The question addressed here is at which pressure the volume per atom of WSnSe4 (Pmn2_1) reaches 23.8 Å³, within 0.1 Å³, and calculations with VASP at the rev-vdW-DF2 level are used to answer it. It should be kept in mind that the available settings are limited to 0, 1, 2 and 4 GPa.

The first run, at 0 GPa, gives 24.5 Å³. The result so far was too high, and since pressure lowers the volume per atom, the next run used 1 GPa, which gave 23.8 Å³. The result is therefore close enough to the target, and the search concluded after two runs.